At which share of Cd replaced by Be does the lattice parameter a of CdTe (zinc blende) come to 5.6110 Å, within 0.0400 Å? I settle this with PBEsol calculations in VASP. The protocol allows runs at 0, 25, 75 and 100 % and at no other settings.

My first calculation is at 75 %, with a result of 5.8443 Å.

This is too high. With only one run, I cannot tell which way to go, so I try 25 % next. It gives 6.2676 Å.

Since the last step moved away from the target, I turn to 100 %. The result is 5.6125 Å.

This is within the tolerance, so I stop here.